**Finding a crystal with a set volume per atom among crystals of space group P4/m**

The task was to find, among 9 crystals of space group P4/m, one whose volume per atom was 12.6 Å³ within 0.2 Å³. Candidates were calculated one at a time with PBEsol in VASP. The mean atomic mass was already known for each candidate and is listed below.

```json
[
  {"candidate": "Ni4CuSn5", "mean atomic mass (u)": 89.2},
  {"candidate": "In5Ni4Cu", "mean atomic mass (u)": 87.2},
  {"candidate": "SrScB4C4", "mean atomic mass (u)": 22.4},
  {"candidate": "CaTiB4C4", "mean atomic mass (u)": 17.9},
  {"candidate": "Sr2NbSnO6", "mean atomic mass (u)": 48.3},
  {"candidate": "Cs4IClF2", "mean atomic mass (u)": 91.5},
  {"candidate": "Sr2ZrNbO6", "mean atomic mass (u)": 45.5},
  {"candidate": "Sr4Zr3HfO12", "mean atomic mass (u)": 49.7},
  {"candidate": "Li2TaNbO6", "mean atomic mass (u)": 38.4}
]
```

In earlier results for crystals of space group P4/m, the volume per atom was mostly larger when the mean atomic mass was higher. The candidates were chosen with this in mind. The search began with Sr2NbSnO6, at 13.5 Å³. Too high: the next choice was Sr2ZrNbO6, whose mean atomic mass was lower at 45.5 u. The result was 13.3 Å³. Since the result was too high, we chose Li2TaNbO6, with a lower mean atomic mass of 38.4 u. It gave 11.3 Å³. The results from three runs and the search rule narrowed the mean atomic mass of the wanted crystal to between 38.4 u and 45.5 u. No untried candidate fell inside those bounds, so the search ended without a find. The closest value obtained was 13.3 Å³, for Sr2ZrNbO6.